At which biaxial strain in the (001) plane does the volume per atom of Cr2FeSe2S2 (C2/m) come to 17.28 Å³, to within 0.04 Å³? Calculations with PBE in GPAW 26.7.0 are used to answer this. Calculations are available only at the following settings: -1.6, -0.8, 0, +0.8 and +1.6 %.

The search begins at 0 %, where the result is 17.40 Å³. So far the result is too high. It is known that stretching a crystal usually gives it more volume. The search therefore moves to −1.6 %, which yields 17.03 Å³.

Linear estimation from the two latest results suggests a setting of about −0.52 %. The nearest one available, −0.8 %, returns 17.21 Å³. The target of 17.28 Å³ is not reached within the tolerance at any available setting. It falls between the values obtained at −0.8 % and 0 %, which are neighbours in the list of settings. The setting −0.8 % gives the nearest value, 17.21 Å³, and linear interpolation suggests about −0.51 % for the target.

Each of the preceding runs appears below, listed in the order of calculation.

```
strain (%)  volume per atom (Å³)
0                          17.40
−1.6                       17.03
−0.8                       17.21
```